# A target maximum zone-centre phonon frequency without LO shift among crystals of space group R-3m

This workflow searches 10 crystals of space group R-3m for one whose maximum zone-centre phonon frequency without LO shift equals 611 cm⁻¹ to within 40 cm⁻¹, calculating candidates one after another with MACE-MPA-0+D3(BJ) in MACE 0.3.16. Earlier calculations already provide the mean nearest-neighbour distance for every candidate, and these values are collected in the following table.

```
candidate    mean nearest-neighbour distance (Å)
NaTlSe2                                   2.8876
MnBi2Te2Se2                               2.8522
SiC5N8                                    1.4462
NiCl2                                     2.3849
Ba2ZnB2O6                                 1.7130
Na3AgO2                                   2.1035
K2BrCl                                    3.1875
MgCl2                                     2.5045
Sc2Se3                                    2.6378
Al2AsCNO                                  1.9645
```

Earlier results for crystals of space group R-3m indicate that a larger mean nearest-neighbour distance mostly goes with a lower maximum zone-centre phonon frequency without LO shift, and the workflow uses this to choose among the candidates.

The first candidate is NaTlSe2, whose maximum zone-centre phonon frequency without LO shift comes out as 167 cm⁻¹. With the last result too low, NiCl2 is chosen next for its smaller mean nearest-neighbour distance of 2.3849 Å. Its calculation gives 254 cm⁻¹. Since the result lies below the target, a crystal with a smaller mean nearest-neighbour distance is taken next: Al2AsCNO, at 1.9645 Å, which gives 733 cm⁻¹. From the last two points, a linear estimate suggests a mean nearest-neighbour distance of roughly 2.0716 Å. The candidate nearest to this is Na3AgO2, with 2.1035 Å, and its result is 485 cm⁻¹. No crystal found in the search reaches 611 cm⁻¹, and the workflow therefore closes after four runs. Following the rule used to choose candidates, and in light of the values already computed, the mean nearest-neighbour distance of the wanted crystal is expected to lie between 1.9645 Å and 2.1035 Å. None of the untried candidates does, so the search ends with Al2AsCNO's 733 cm⁻¹ as the closest result.